**Biaxial strain in the (001) plane required for a target volume per atom in SnTe (rock salt)**

Calculations with PET-OMat-S in UPET 0.3.1 were used to find the biaxial strain in the (001) plane at which the volume per atom of SnTe (rock salt) came to 33.525 Å³, to within 0.090 Å³. Runs were available for -1, 0, +1 and +2 %, and only for these.

The run at +2 % came first and yielded 34.126 Å³. The value so far was too high. Because stretching a crystal usually gives it more volume, the next run used +1 %, which gave 33.472 Å³.

The search ended here, since the result was within the tolerance. An interpolation between the runs placed exactly 33.525 Å³ near +1.08 %.